# Dependence of the lattice parameter c of CuGeO2 (P4/nmm) on pressure

We determine the pressure at which the lattice parameter c of CuGeO2 (P4/nmm) reaches 7.869 Å, within 0.020 Å, using PBEsol+U calculations in VASP 6.6.1. Calculations are available only at 0, 2.5, 5 and 7.5 GPa.

At 0 GPa, the first calculation yields 8.062 Å. It is known that pressure usually shortens the lattice parameters. As the result was too high, the search moved to 5 GPa and obtained 7.733 Å. A straight line through the last two runs reaches the target at about 2.9 GPa. The nearest available setting, 2.5 GPa, gives 7.868 Å. The target of 7.869 Å is thus met within the tolerance, and the search stops here.